## Finding a crystal of the required longitudinal speed of sound among crystals that contain iron

We are looking for a crystal with a longitudinal speed of sound of 6.987 km/s, give or take 0.100 km/s, among 10 crystals that contain iron. Each candidate is calculated in turn with MACE-MPA-0, using MACE. Known values of mean atomic mass for all candidates:

```
candidate,structure,mean atomic mass (u)
HfCdFe2Re2,Pm,129
Ga2FeTe4,P-42m,101
AlFeCo2,Heusler,50
MnFePt,Fmm2,102
SrCaFe4As4,Cmmm,65
FeNi2Ir3Si3,P3m1,93
Nb8FeCoSi2,P422,76
Fe2CoNi,Pmmm,57
FePt2Mo,Pmmm,135
V4Fe7RhSi4,P-43m,51
```

Previous results suggest that, for crystals that contain iron, the longitudinal speed of sound is mostly lower where the mean atomic mass is higher. Candidates are picked with this in mind. Starting with MnFePt: 4.225 km/s. Below target, hence a candidate with a lower mean atomic mass: AlFeCo2, with 50 u, giving 7.024 km/s. That matches the target of 6.987 km/s. Search closed after two runs.